Sought: the strain along [010] under uniaxial stress that gives IrMo (Pmma) a transverse strain of −0.189 % ± 0.040 %. Method: r2SCAN. Program: VASP 6.6.1. Calculations are available only at -2, -1, +1 and +2 %.

The first run, at −2 %, gives 0.413 %. The result is too high. The next setting, +1 %, was taken on the side indicated by the fact that a crystal that is stretched in one direction usually shrinks across it. It gave −0.215 %. This satisfies the tolerance for the target value −0.189 %, and the search ends after two runs. Exactly −0.189 % corresponds, by interpolation between the runs, to about +0.88 %.